Our task is to find a crystal. It should have a density of 7.762 g/cm³, within 0.100 g/cm³. The candidates are 10 crystals of space group Cmmm, and we calculate them one by one with MACE-MPA-0 in MACE. Before starting, look at the mean atomic mass. The table gives it for all candidates.

<table>
<tr><th>candidate</th><th>mean atomic mass (u)</th></tr>
<tr><td>ZnCu3O4</td><td>40</td></tr>
<tr><td>Ti2Sn3O10</td><td>41</td></tr>
<tr><td>HfTiSi2</td><td>71</td></tr>
<tr><td>FeCo2Sn3</td><td>88</td></tr>
<tr><td>MnFeNi6</td><td>58</td></tr>
<tr><td>TaBiO4</td><td>76</td></tr>
<tr><td>HfTi3S4O4</td><td>43</td></tr>
<tr><td>AlRe2B2</td><td>84</td></tr>
<tr><td>WSO6</td><td>39</td></tr>
<tr><td>TaNbO4</td><td>56</td></tr>
</table>

Earlier results for crystals of space group Cmmm show a trend. Those with a higher mean atomic mass mostly have a higher density. We use this to guide our choice.

The first candidate is Ti2Sn3O10. Its density comes out as 5.743 g/cm³.

The value lies below the target. The next candidate should have a higher mean atomic mass. TaNbO4 has 56 u, and it gives 7.705 g/cm³.

This crystal is the one we wanted. The search ends after two runs.